Searching films with (010) faces for one with the wanted ionisation energy

The question was which of these 15 films with (010) faces reaches an ionisation energy of 4.675 eV, give or take 0.060 eV. I worked through them one by one with PBEsol in VASP 6.6.1.

Here is the band gap for each candidate, taken from earlier calculations:

| candidate | crystal structure | film | band gap (eV) |
|---|---|---|---|
| Ga2In2As3P(010) | Cm | 4.1 Å | 1.61 |
| MgZnCdO3(010) | Cm | 8.3 Å | 1.31 |
| In2CuAuO4(010) | C2/m | 8.3 Å | 0.18 |
| GaAlP2(010) | Pmc2_1 | 6.7 Å | 1.68 |
| AlAsN2O(010) | Cc | 5.8 Å | 1.78 |
| Cd5Te4Se(010) | R3m | 6.8 Å | 1.47 |
| Hg2SeS(010) | Cm | 4.3 Å | 1.46 |
| MgZn2CdS4(010) | Cm | 3.9 Å | 2.98 |
| Ge2SnN4(010) | P2_1/m | 8.0 Å | 0.26 |
| Zn5TeSe2S2(010) | Imm2 | 8.0 Å | 1.53 |
| Al2In2As3P(010) | Cm | 10.3 Å | 0.82 |
| MgSnO2(010) | P2_1/m | 3.6 Å | 1.76 |
| ZrTiO4(010) | Pc | 9.9 Å | 3.59 |
| MgZn3O4(010) | Cm | 4.9 Å | 1.87 |
| Li2Ga2Se3S(010) | Cm | 5.9 Å | 1.53 |

Earlier results for films with (010) faces show that those with a larger band gap mostly have a higher ionisation energy, so I used that to guide my choice.

1. I began with MgSnO2(010) and found an ionisation energy of 4.774 eV.
2. Too high. Next I took GaAlP2(010), whose band gap is smaller (1.68 eV), and got 5.516 eV.
3. With GaAlP2(010) I ended up further from the target, which the rule of thumb didn't predict. Other factors besides band gap must matter. I kept going. Since the value was above the target, Al2In2As3P(010) was tried next, with a smaller band gap of 0.82 eV. The result was 5.182 eV.
4. The result exceeded the target, and a candidate with a smaller band gap was chosen, In2CuAuO4(010) at 0.18 eV. This gave 4.634 eV.

So this one fits, and I did not need to look further.